This search goes through 11 crystals that contain iodine one at a time, calculating the elastic constant C12 with MACE-MPA-0 in MACE, until one reaches 35.14 GPa within 2.00 GPa. The formation energy of each candidate is already known from earlier calculations:

| candidate | formation energy (eV/atom) |
|---|---|
| CsBaI2Cl (P4/mmm) | -2.0026 |
| RbAgIBr (R3m) | -1.0339 |
| Cs2YAuI6 (P4/mmm) | -1.3069 |
| Cs6I4O (R-3c) | -1.5358 |
| CsSrI2Cl (P4/mmm) | -2.0038 |
| Cd2AsI (P-6m2) | -0.2050 |
| Cs2AuPI6 (P4/mmm) | -0.7845 |
| SrPI (I4mm) | -0.7927 |
| CsCaI2Cl (P4/mmm) | -1.9722 |
| CsSnI2Cl (P4/mmm) | -1.2622 |
| Zr2Fe2AsI (R3m) | -0.2454 |

The choice is guided by earlier results for crystals that contain iodine: in these, a higher formation energy usually comes with a higher elastic constant C12. For CsSnI2Cl, the first candidate, the elastic constant C12 is 5.71 GPa. That is too low, so next is a crystal with a higher formation energy: Cs2AuPI6, at -0.7845 eV/atom. It gives 16.02 GPa. The value is too low, so the next candidate, Zr2Fe2AsI, has a higher formation energy (-0.2454 eV/atom). It yields 107.59 GPa. The search ends without a match. Judging by the results so far and the rule that guided the search, the crystal sought should have a formation energy between -0.7845 eV/atom and -0.2454 eV/atom, but none of the untried candidates falls within that range. The closest result was that of Cs2AuPI6, at 16.02 GPa.